To find the strain along [010] under uniaxial stress that gives TiTa2Nb3C6 (Pm) a volume per atom of 11.139 Å³ (within 0.010 Å³), I ran UPET with PET-OMat-S at several settings. The calculations can only be done at -3.6, -2.4, -1.2 and 0 %, so those are the values to pick from.

First I tried -2.4 %. The result was 11.053 Å³. We are too low at this point. It is known that stretching a crystal usually gives it more volume. That points to -1.2 %, which gives 11.116 Å³. Right direction, not far enough. I moved on to 0 %, and got 11.175 Å³. The search ends without a match. The target of 11.139 Å³ lies between the results for -1.2 % and 0 %, which are neighbouring settings. Both miss the tolerance. -1.2 % comes closest, with 11.116 Å³. A line between the two points gives about -0.7 %.

This table sums up the runs above, in order.

| strain (%) | volume per atom (Å³) |
|---|---|
| -2.4 | 11.053 |
| -1.2 | 11.116 |
| 0 | 11.175 |